Searching crystals that contain silicon for one with the wanted minimum direct gap

I looked for one of 15 crystals that contain silicon with a minimum direct gap of 6.450 eV within 0.200 eV, calculating the candidates one by one with G0W0@PBE in VASP. For the geometries, I used structures that had been relaxed with PBE beforehand.

The mean atomic mass of each candidate, which was already available, is shown in the table that follows.

| candidate | structure | mean atomic mass (u) |
|---|---|---|
| HfSiSn2O8 | C2/m | 48 |
| SiGe | Pmm2 | 50 |
| Si3Ge5 | P3m1 | 56 |
| Si5Ge6Sn | P-4m2 | 58 |
| ZrHfTiSiO8 | I-4m2 | 39 |
| Cd2SiO4 | I4/mmm | 45 |
| CaSc2Si2 | P4mm | 37 |
| Si7Ge | P-4m2 | 34 |
| SiGe | P2_1/m | 50 |
| SiGe | Cm | 50 |
| HfNiSi | half-Heusler | 88 |
| Si3SnO8 | P2/m | 28 |
| SiGe | Ama2 | 50 |
| ZrSiO4 | Cmmm | 31 |
| Mg2SiO4 | I4/mmm | 20 |

Past results for crystals that contain silicon show the mean atomic mass and minimum direct gap moving in opposite directions for the most part, with a higher mean atomic mass generally meaning a smaller minimum direct gap. That shaped the order of the search.

The search began with SiGe (Ama2), giving 0.897 eV.

Being below the target, this pointed towards a lower mean atomic mass, so I took Mg2SiO4 next, with a mean atomic mass of 20 u, and got 6.522 eV.

So this is the crystal in question, and the search ended after two runs.